## Target formation energy: a search among crystals that contain phosphorus

The question is which of 9 crystals that contain phosphorus has a formation energy of -0.155 eV/atom, within 0.020 eV/atom. We calculate the formation energy one candidate at a time with PBEsol in VASP.

For each candidate, the volume per atom from earlier calculations is listed below.

| candidate | structure | volume per atom (Å³) |
|---|---|---|
| BaSnP2O8 | P-3m1 | 14.753 |
| Al4SbAs2P | Pm | 23.698 |
| LaRu4P12 | Im-3 | 15.221 |
| Ga3In5Sb4P4 | Pm | 27.642 |
| Ga5SbAs3P | Cm | 23.203 |
| MnP4 | P-1 | 14.170 |
| HfPtSiP | P4/nmm | 15.645 |
| Au2PbP2 | Cmcm | 20.642 |
| AlGa4As2P3 | R3m | 21.157 |

Earlier work on crystals that contain phosphorus gives a useful rule of thumb: larger volume per atom, mostly higher formation energy. That is what steers the next pick. First up is LaRu4P12, with a formation energy of -0.777 eV/atom. That is too low, so we move to a crystal with a larger volume per atom: Au2PbP2, at 20.642 Å³. It gives -0.159 eV/atom. The search is done, since this crystal is the match. Total: two runs.